**Selecting one of the crystals that contain hafnium by its formation energy**

Which of 11 crystals that contain hafnium has a formation energy of -2.6910 eV/atom, within 0.0700 eV/atom? To answer this, we calculate the formation energy of one candidate after another with PBEsol in the unnamed plane-wave code. For each candidate, the volume per atom has already been calculated. The table gives these values.

| candidate | structure | volume per atom (Å³) |
|---|---|---|
| ZrHfSiGe | Pm | 17.5 |
| MgHfTa2O8 | P2 | 11.5 |
| KEuHfMoO6 | F-43m | 12.8 |
| HfPdRuSi2 | I-4m2 | 15.1 |
| Ca2ZrHfS6 | Pmc2_1 | 20.8 |
| Hf2TiMoN2 | Amm2 | 13.5 |
| Hf2N | CdI2 type | 15.2 |
| NaHf2BiO6 | R3 | 13.3 |
| HfPbBi2O6 | Pmm2 | 17.0 |
| Hf2Ti3NbN6 | Cm | 10.3 |
| HfSi3Ge2Sn2O16 | Pmm2 | 9.9 |

Since earlier results for crystals that contain hafnium show that a larger volume per atom mostly accompanies a higher formation energy, we let the volume per atom guide the choice. For Ca2ZrHfS6, the first candidate, the formation energy is found to be -1.8209 eV/atom. The value lies above the target, which points to a crystal with a smaller volume per atom. For HfPbBi2O6, with 17.0 Å³, the result is -1.6884 eV/atom. The result for HfPbBi2O6 does not follow the expected tendency, moving away from the target. We conclude that the volume per atom is not all that counts and carry on. As the result is too high, we proceed to NaHf2BiO6, whose volume per atom of 13.3 Å³ is smaller. The calculation gives -2.6931 eV/atom. The value is within the tolerance of the target, and this crystal is the one sought.